The aim here is to find the biaxial strain in the (11-20) plane at which Ge2PbC (R3m) has a strain normal to the plane of -0.47 %, to within 0.10 %. The runs were done with PET-MAD-S 1.6 in UPET. Bear in mind that we can only look at -1.6, -0.8, +0.8 and +1.6 %, since those are the settings for which runs can be done here.

A first calculation at -0.8 % yields 0.53 %.
The value so far is too high. Since a crystal that is stretched in a plane usually gets thinner across it, the next setting to try is +1.6 %, which gives -0.87 %.
A straight line through the last two runs reaches the target at about +0.91 %. The nearest available setting is +0.8 %, which gives -0.42 %.
The search is finished: the result lies within the tolerance, reached in three runs.